The aim here is to find the biaxial strain in the (001) plane at which the band gap of HfMoO5 (Pm) reaches 0.57 eV, within 0.02 eV. Calculations with PBEsol in GPAW 26.7.0 provide the answer. Because runs can only be performed at -1.5, -0.75, 0, +0.75 and +1.5 %, the question comes down to choosing among these settings.

A first calculation at 0 % yields 0.45 eV. The result lies below the target. To find out which way to go, a second run is made at -1.5 %, and it gives 0.61 eV. The runs at -1.5 % and 0 % fall on either side of the target, so the next one goes to -0.75 %, between them, giving 0.51 eV. No available setting delivers the target of 0.57 eV within the tolerance. It lies between the results of the neighbouring settings -1.5 % and -0.75 %, of which -1.5 % is closer at 0.61 eV. Drawing a straight line between those two results suggests the target would be met at around -1.20 %.

Gathered in one place, the runs look like this, listed from first to last.

```
strain (%)  band gap (eV)
0                    0.45
-1.5                 0.61
-0.75                0.51
```